**Screening crystals of space group P-6m2 for a chosen value of the transverse speed of sound**

We have 14 crystals of space group P-6m2 and want one with a transverse speed of sound of 3.594 km/s, give or take 0.100 km/s. The transverse speed of sound is obtained from PET-OMat-S calculations in UPET, for one candidate after another. The table below gives the known mean atomic mass of each candidate.

| candidate | mean atomic mass (u) |
|---|---|
| Ta2Nb2VN5 | 67 |
| TiNbN2 | 42 |
| V2PSe | 53 |
| TaNb7N8 | 59 |
| Hf2W3N5 | 98 |
| Ti2NbSiC2 | 40 |
| Co6NiAg | 65 |
| Lu2NiSi3 | 82 |
| ZrHfNi6 | 78 |
| NbCo6Si2Ge4 | 61 |
| NiCu6Pt | 79 |
| RhRu3 | 102 |
| V2SeS | 53 |
| NiIrRu2 | 113 |

Earlier results for crystals of space group P-6m2 show that those with a higher mean atomic mass mostly have a lower transverse speed of sound. This guides the choice of the next candidate.

For the first candidate, V2PSe, the calculation gives 3.893 km/s. That is too high, so next we take a crystal with a higher mean atomic mass: NbCo6Si2Ge4, whose mean atomic mass is 61 u. It gives 3.635 km/s. So this crystal is the answer, matching 3.594 km/s closely enough.